Strain along [001] under uniaxial stress needed for a given band gap in La2Zr2O7 (Fd-3m)

Goal: find the strain along [001] under uniaxial stress at which the band gap of La2Zr2O7 (Fd-3m) reaches 3.77 eV, within 0.01 eV. Calculations with PBEsol in Quantum ESPRESSO. The available settings are -2.4, -1.6, -0.8 and 0 %, and no others can be run.

At -0.8 % the result is 3.82 eV.

Result too high, direction unknown. At -1.6 %: 3.77 eV.

That meets the target of 3.77 eV within tolerance. Search closed after two runs.